### Which of the crystals that contain tin has the band gap we want

We're looking among 8 crystals that contain tin for one with a band gap of 2.7 eV, to within 0.1 eV. We work through them one by one, using HSE03 in the unnamed plane-wave code. The atomic positions and cells were relaxed with PBE first. For guidance, this is the known mean atomic mass of each candidate:

```
candidate   structure  mean atomic mass (u)
Sr2ZrSnO6      P4/mbm                    48
Mg2SnO4          Pbam                    33
SnO2           P3_121                    50
ZnSnO2          P-6m2                    54
SiGeSn2O8        Cmm2                    39
MgZnSn4O10       Amm2                    45
SnC            P6_3mc                    65
SnSiO4            I-4                    35
```

So to pick the next candidate, we lean on what earlier results show for crystals that contain tin: those with a higher mean atomic mass mostly have a smaller band gap. Starting with ZnSnO2, the result is 0.0 eV. Too low. Next is SnSiO4, whose mean atomic mass is lower at 35 u, and it gives 4.7 eV. A straight line through the last two results puts the target at a mean atomic mass of about 43 u. The closest remaining candidate is MgZnSn4O10, at 45 u, and it gives 2.6 eV. This crystal fits, and the search ends after three runs.